### A survey of crystals of space group R-3m in pursuit of a target band gap

One at a time, 10 crystals of space group R-3m are examined with PBE+D3(BJ) in VASP to find a crystal whose band gap comes to 1.79 eV, within 0.07 eV.

For each candidate, the formation energy is already known from previous calculations:

| candidate | formation energy (eV/atom) |
|---|---|
| Y2Te2S | -1.59 |
| As2Te2Se | -0.07 |
| Sc4Te3 | -0.92 |
| ZrNCl | -1.95 |
| Bi2SeO2 | -0.81 |
| InAuI4 | -0.45 |
| La2Se3 | -1.89 |
| CdPtCl6 | -0.73 |
| AgSbBr4 | -0.46 |
| Sc2Bi2Se3 | -0.55 |

Earlier results for crystals of space group R-3m show that those with a higher formation energy mostly have a smaller band gap, and this guides the choice among the candidates.

For InAuI4, the first crystal examined, the result is 0.00 eV.

Too low, then. Moving to a lower formation energy leads to La2Se3 (-1.89 eV/atom), for which the calculation returns 1.84 eV.

That matches the target of 1.79 eV, so this crystal is the one being looked for.